The aim is to identify which of 12 crystals of space group I-42m that contain oxygen has a band gap of 1.56 eV, within 0.10 eV. The band gap is calculated for one candidate at a time, using PBE in the unnamed code. The following table gives the formation energy of each candidate, taken from previous calculations.

```
candidate	formation energy (eV/atom)
BaCaSn2O6	-2.15
Be3CoO4	-2.11
Zr3TiO8	-3.30
SrZr2PbO6	-2.87
ZrHf2SnO8	-2.92
ZrTi3O8	-3.04
BaCaHf2O6	-3.29
SrCaRu2O6	-1.77
Hf3TiO8	-3.31
Zr3HfO8	-3.39
ZrSn3O8	-1.94
LuYAl2O6	-3.21
```

For crystals of space group I-42m that contain oxygen, previous results indicate that the band gap is mostly smaller where the formation energy is higher. The next candidate is chosen on this basis.

For Be3CoO4, the first crystal considered, the calculation gives 0.76 eV. As the result is too low, a candidate with a lower formation energy is taken next. For BaCaSn2O6 (−2.15 eV/atom), the calculation gives 1.44 eV. Being below the target, this result points to a crystal with a lower formation energy. SrZr2PbO6, whose formation energy is −2.87 eV/atom, gives 3.37 eV. The search ends without a match. Based on the results so far and the rule that guided the search, the wanted crystal should have a formation energy between −2.87 eV/atom and −2.15 eV/atom, but none of the remaining candidates falls in that interval. After three runs, the closest result was that of BaCaSn2O6, at 1.44 eV.